## Screening crystals that contain titanium for a given Debye temperature

To find a Debye temperature of 509.54 K, within 20.00 K, among 13 crystals that contain titanium, I ran r2SCAN calculations in VASP 6.6.1 for one candidate after another. The mean atomic mass of each candidate is already known and is listed below.

\begin{tabular}{lrr}
\hline
candidate & structure & mean atomic mass (u) \\
\hline
TiSe & WC type & 63.4 \\
TiRu & CsCl type & 74.5 \\
TiGeO4 & Cmmm & 30.7 \\
TiCu & CsCl type & 55.7 \\
TiPt3 & Cu3Au type & 158.3 \\
Ti2N2O & I4/mmm & 27.9 \\
TiNbN2 & P4/mmm & 42.2 \\
TiGaN2 & P4/mmm & 36.4 \\
CaTiO3 & cubic perovskite & 27.2 \\
TiNbB4 & P6/mmm & 30.7 \\
Zr3TiN4 & Pm-3m & 47.2 \\
TiAl2O5 & Cmcm & 22.7 \\
ZrTiAl4O10 & Amm2 & 25.4 \\
\hline
\end{tabular}

Earlier results for crystals that contain titanium show that those with a higher mean atomic mass mostly have a lower Debye temperature, and this is used to guide the choice of candidates.

Starting with TiGeO4, the result is 782.94 K. The value is too high. Moving to a higher mean atomic mass, the next candidate was TiRu, with 74.5 u, and it gave 507.51 K. That matches the target of 509.54 K, so this crystal is the one looked for.